Which isotropic strain brings HgTe (zinc blende) to the wanted shortest interatomic distance?

This report tracks a search: we vary the isotropic strain for HgTe (zinc blende) until its shortest interatomic distance reaches 2.771 Å within 0.005 Å, calculating with LDA in the unnamed plane-wave code. We restrict the search to -2.5, -2, -1.5, -1, -0.5, 0, +0.5, +1, +2 and +3 %, since the setup allows runs at these settings only.

At 0 %, the first calculation yields 2.786 Å.

The result so far is too high. Since stretching the lattice lengthens the bonds, the search moves to -1.5 %, which gives 2.745 Å.

A straight line through the last two runs reaches the target at about -0.55 %. The nearest available setting is -0.5 %, and it gives 2.773 Å.

This lies within the tolerance, and the search closes after three runs.

The table below lists all runs described above, in the order in which we made them.

```
strain (%),shortest distance (Å)
0,2.786
-1.5,2.745
-0.5,2.773
```